Here it is shown how the strain along [1-100] under uniaxial stress can be found at which the maximum zone-centre phonon frequency without LO shift of Sc2AlN3 (P-3m1) equals 696.25 cm⁻¹ to within 0.90 cm⁻¹. Each run is a calculation with PBEsol in VASP 6.6.1. Calculations can be run only at the following settings: 0, +1, +2 and +3 %.

To begin with, a calculation is made at 0 %. It gives 698.02 cm⁻¹. A value that is too high was found at the first setting, which lies at the edge of the available range. All remaining candidates are on one side of it. +2 % is therefore chosen, and the result is 690.66 cm⁻¹. Since the target falls between the values found at 0 % and +2 %, a setting between them is chosen next: +1 %. This gives 693.77 cm⁻¹. Settings 0 % and +1 % are neighbours, and their results enclose the target, 696.25 cm⁻¹. Neither of them is close enough, so the search ends without a match. The best result, 698.02 cm⁻¹, is given by 0 %. By linear interpolation, the target would be reached at about +0.4 %.